### Finding a crystal with a given transverse speed of sound among crystals of space group R-3m

Suppose we want a crystal with a transverse speed of sound of 1.13 km/s, give or take 0.10 km/s, among 12 crystals of space group R-3m. We calculate the transverse speed of sound of the candidates one by one with PET-OMat-S, using UPET.

The table below lists the volume per atom for each candidate, taken from earlier calculations.

| candidate | volume per atom (Å³) |
|---|---|
| Hf3NbC4 | 12.216 |
| BeSnSe2 | 20.731 |
| LiAlS2 | 16.020 |
| K2Pb3Bi | 36.907 |
| Co3Pb2 | 17.047 |
| SrCoF6 | 12.786 |
| YTlSe2 | 29.512 |
| AlCoCu2 | 12.391 |
| Hf3TaC4 | 12.158 |
| Ni2PtRu | 12.922 |
| Li2GaNi3 | 13.091 |
| Ti4TaC5 | 10.429 |

Among crystals of space group R-3m, earlier results show that the transverse speed of sound is mostly lower when the volume per atom is larger. This guided which candidate we tried.

First we calculate Ti4TaC5, which gives 5.05 km/s. The result is above the target. Following the rule of thumb, we turn to a larger volume per atom and try K2Pb3Bi (36.907 Å³), which gives 1.10 km/s. This crystal is therefore the one we set out to find, with 1.13 km/s as the target, and no further candidates needed checking.